# Finding the share of As replaced by P at which CdAs2 (I4_122) reaches a target density

Question: what share of As replaced by P gives CdAs2 (I4_122) a density of 5.0 g/cm³, within 0.1 g/cm³? The runs below use LDA as implemented in CP2K. Available settings: 0, 25, 50, 75 and 100 %. Calculations at other settings are not possible.

Run one, at 50 %: 5.3 g/cm³. That is too high, and one run does not show which way to go, so I try 25 %. It gives 5.7 g/cm³. The linear estimate from the last two runs is about 69 %. I run the closest setting, 75 %, and get 5.0 g/cm³. This meets the target within the tolerance, which ends the search after three runs.

I summarise all of these runs in the following table, in the order made.

| share replaced (%) | density (g/cm³) |
|---|---|
| 50 | 5.3 |
| 25 | 5.7 |
| 75 | 5.0 |